### Finding a crystal with a chosen maximum zone-centre phonon frequency without LO shift among crystals of three elements

Calculations with SevenNet-l3i5 in SevenNet are made for one candidate after another, to find which of 17 crystals of three elements has a maximum zone-centre phonon frequency without LO shift of 752.61 cm⁻¹ within 20.00 cm⁻¹. Values of mean nearest-neighbour distance from prior calculations are available for all candidates:

\begin{tabular}{lr}
\hline
candidate & mean nearest-neighbour distance (Å) \\
\hline
LaGaGe (I4\_1md) & 2.765 \\
Ca4MnS5 (P-6m2) & 2.686 \\
Co2RuMo (P4/mmm) & 2.599 \\
HgSiO3 (R32) & 1.919 \\
Al3AsP2 (P3m1) & 2.391 \\
MgZn2Se3 (I-4m2) & 2.510 \\
CoNi2Cu (F-43m) & 2.427 \\
KLiTe (P4/nmm) & 3.100 \\
NbRuO4 (Cmmm) & 2.026 \\
Zr3GeO8 (Immm) & 2.006 \\
HfMo3N4 (P4/mmm) & 2.149 \\
NbMnFe4 (P-6m2) & 2.471 \\
ZrNi4Pd (F-43m) & 2.529 \\
W2MoO9 (Cmmm) & 1.928 \\
Co2NiRh (P3m1) & 2.475 \\
HfVO4 (I4\_1md) & 1.956 \\
LuScF6 (P2/m) & 2.156 \\
\hline
\end{tabular}

For crystals of three elements, previous results indicate that the maximum zone-centre phonon frequency without LO shift is mostly lower where the mean nearest-neighbour distance is larger. Candidates are chosen accordingly. The first candidate is LuScF6, whose maximum zone-centre phonon frequency without LO shift comes out as 481.02 cm⁻¹. The value lies below the target. The next candidate has a smaller mean nearest-neighbour distance: W2MoO9, at 1.928 Å, which gives 974.88 cm⁻¹. From a straight line through the last two points, a mean nearest-neighbour distance of about 2.031 Å is expected to meet the target. NbRuO4 comes closest at 2.026 Å and gives 653.27 cm⁻¹. Drawing a straight line through the two latest results gives a mean nearest-neighbour distance of about 1.996 Å. Zr3GeO8, with 2.006 Å, is closest among those left and yields 761.48 cm⁻¹. This crystal fulfils the requirement. No further candidates are examined.